**How the biaxial strain in the plane normal to [001] changes the shortest interatomic distance of Al2O3 (corundum)**

The target is a shortest interatomic distance of 1.857 Å for Al2O3 (corundum). A deviation of up to 0.003 Å is acceptable. We change the biaxial strain in the plane normal to [001] and calculate with r2SCAN in the unnamed code. Keep in mind that only a few settings are available. They are -2.52, -1.91, 0 and +2.2 %.

First we try -1.91 %. We obtain 1.835 Å. The current value is too low. Here the physics helps, since stretching a crystal usually moves its atoms apart. The next setting is therefore +2.2 %. It gives 1.882 Å. Draw a straight line through the last two runs. It reaches the target at about +0.01 %. The nearest available setting is 0 %, which gives 1.856 Å. We have hit the target within the tolerance. The search is over.